At which biaxial strain in the (0001) plane does CdS (wurtzite) reach a band gap of 1.01 eV, within 0.01 eV? Runs with LDA in VASP 6.6.1 answer this. We can compute at 0, +1.5, +3 and +4.5 %, and at no setting in between.

First run at 0 % gives 1.03 eV. Run one sat at the edge of the available settings and came out too high. With one side left to search, +1.5 % is next. Result: 1.01 eV. At +1.5 % the result, 1.01 eV, meets the target of 1.01 eV.